Candidates from 13 crystals of three elements are calculated one by one with PBE+D3(BJ) in the unnamed plane-wave code until one has a mean nearest-neighbour distance of 2.4145 Å within 0.0200 Å.

The table gives the known mean atomic mass of each candidate.

```
candidate         mean atomic mass (u)
VSeS (P3m1)                         54
Bi2Te2S (R-3m)                     141
Ti2Te3Se (P3m1)                     93
ScSbTe3 (C2/m)                     110
ZrHf2Se6 (P-31m)                   102
VSnSe4 (P3m1)                       81
ZrReS4 (P-6m2)                      68
CeSO (P3m1)                         63
Sn3SeS5 (P3m1)                      66
InCuI4 (R-3m)                      114
ScInTe3 (Cm)                       109
Ta4MoS10 (Cm)                       76
Bi4Te2Se (R-3m)                    167
```

Earlier results for crystals of three elements show that those with a higher mean atomic mass mostly have a larger mean nearest-neighbour distance, which guides the choice.

1. The search begins with ScSbTe3, with a mean nearest-neighbour distance of 2.9371 Å.
2. Since the result is too high, we turn to a lower mean atomic mass and take VSeS (54 u). It gives 2.3779 Å.
3. From the last two results, a straight line suggests a mean atomic mass of about 58 u. CeSO, with 63 u, is nearest among the rest and gives 2.4581 Å.

After three runs, the search (target: 2.4145 Å) ended without a match. The results and the guiding rule point to a mean atomic mass between 54 u and 63 u, yet no remaining candidate lies in that interval. The closest result was 2.3779 Å, for VSeS.